At which biaxial strain in the (0001) plane does the density of Mg2ZnO3 (P-3m1) come to 4.53 g/cm³, within 0.01 g/cm³? We answer this with calculations using PBEsol in VASP. Calculations were possible only at 0, +1, +2 and +3 %.

Starting with 0 %, we get 4.73 g/cm³. The value so far is too high. Since stretching a crystal usually lowers its density, the next setting should lie on the side that corrects this, so we try +2 %, which gives 4.60 g/cm³.

From the last two runs, a linear estimate gives about +3.1 %. We take the nearest available setting, +3 %, and obtain 4.53 g/cm³. That is close enough to the target of 4.53 g/cm³, and the search stops after three runs.